The question was which of 11 crystals that contain tungsten would give a mean nearest-neighbour distance of 1.92 Å, with a tolerance of 0.03 Å. Candidates were calculated one after the other with MACE-MPA-0 in MACE 0.3.16.

The mean atomic mass of each candidate was already known and is listed below.

| candidate | structure | mean atomic mass (u) |
|---|---|---|
| TaNb2W2 | I4/mmm | 146.89 |
| WSi2 | fluorite | 80.00 |
| TaWC2 | P4/mmm | 97.20 |
| TaNbW2 | P4/mmm | 160.38 |
| Sr2ZnWO6 | Fm-3m | 52.05 |
| ReW6Mo | Pmmm | 173.15 |
| CuWO4 | P2/c | 51.90 |
| Hf2W3N5 | I4/mmm | 97.85 |
| HfWN2 | P-3m1 | 97.59 |
| Ti2Cu3RuW2 | I4mm | 94.39 |
| Ti2TaAlW4 | P4/mmm | 129.88 |

For crystals that contain tungsten, earlier results had shown that the mean atomic mass and the mean nearest-neighbour distance mostly rose together, with a higher mean atomic mass giving a larger mean nearest-neighbour distance. We relied on this when choosing.

The first candidate was Ti2TaAlW4, whose mean nearest-neighbour distance came out at 2.75 Å. Because the last result was too high, CuWO4, with a lower mean atomic mass of 51.90 u, was calculated next and gave 1.90 Å. This crystal met the requirement, and no further candidates were checked.